## Which of the films that contain zinc has the wanted density of states near the Fermi level

Candidates are 9 films that contain zinc. Want density of states near the Fermi level at 0.337 states/eV per atom, within 0.020 states/eV per atom. PBE in VASP 6.6.1, one at a time.

The table lists the mean nearest-neighbour distance for each candidate. These values come from earlier calculations.

```
candidate          crystal structure                     film  mean nearest-neighbour distance (Å)
Mg5Zn2W7(100)                      –  12 Å, Zn at the surface                                 2.66
ZnPtAs2(11-20)                   R3m                    6.1 Å                                 2.44
ZrHfZn2(110)                    P4mm                    8.7 Å                                 2.78
ScZn2(001)                  I4_1/amd                    5.9 Å                                 2.74
Nb2Zn3Cd3(111)                     –   9 Å, Cd at the surface                                 2.68
ZnAuGe2(100)                  Pmn2_1                    8.0 Å                                 2.58
Zr10Zn3Cd2(100)                    –   8 Å, Cd at the surface                                 2.95
ZnCuSn(110)                     Fmmm                    6.8 Å                                 2.58
Li2ZnAu2Sn(10-10)                  –   8 Å, Zn at the surface                                 2.76
```

Earlier results on films that contain zinc: mean nearest-neighbour distance and density of states near the Fermi level mostly rise together. A larger mean nearest-neighbour distance usually means a higher density of states near the Fermi level. This guides which candidate to try. Began with Zr10Zn3Cd2(100), which gives 1.127 states/eV per atom. Too high. Next comes ZnAuGe2(100), whose mean nearest-neighbour distance is smaller at 2.58 Å. Its result is 0.338 states/eV per atom. This crystal is the one we wanted. Search done after two runs.